## Finding a wanted density of states near the Fermi level among films that contain tungsten

My question here is which of 14 films that contain tungsten reaches a density of states near the Fermi level of 1.25 states/eV per atom, with a tolerance of 0.03 states/eV per atom. I answered it by calculating candidates one after another with r2SCAN in VASP 6.6.1.

The table below gives the mean nearest-neighbour distance for each candidate, as obtained in earlier calculations.

| candidate | crystal structure | film | mean nearest-neighbour distance (Å) |
|---|---|---|---|
| NbAl6W(010) | C2/m | 5.8 Å | 2.6424 |
| TaW(110) | Cmme | 5.2 Å | 2.5846 |
| W2MoSi4Ge2(010) | C2/m | 9.1 Å | 2.5449 |
| WMo2C3(010) | Cm | 7.2 Å | 2.1145 |
| TaWMoSi6(100) | Fmm2 | 9.1 Å | 2.5557 |
| VWSi2Ge2(110) | P4/mmm | 6.8 Å | 2.5284 |
| WN(11-20) | WC type | 8.5 Å | 2.1325 |
| WMoSi4(110) | P4/mmm | 4.5 Å | 2.5181 |
| NbWMo(010) | Fmm2 | 4.5 Å | 2.6056 |
| W2MoSi6(100) | Fmmm | 9.1 Å | 2.5200 |
| ReW3(010) | Immm | 6.6 Å | 2.6709 |
| TaWMo3(010) | Cm | 6.7 Å | 2.6766 |
| Ti2TaW3(11-20) | P3m1 | 6.7 Å | 2.6820 |
| NbWSi2Ge2(100) | C2/m | 8.1 Å | 2.5765 |

For films that contain tungsten, previous results indicate that the density of states near the Fermi level is mostly higher when the mean nearest-neighbour distance is larger. This tells me which candidate to take next.

The search starts with TaWMoSi6(100). Its density of states near the Fermi level is 0.53 states/eV per atom. Since the value falls short of the target, the next candidate should have a larger mean nearest-neighbour distance. I chose Ti2TaW3(11-20) (2.6820 Å) and obtained 1.24 states/eV per atom. The search is over: this is the crystal that meets the target of 1.25 states/eV per atom.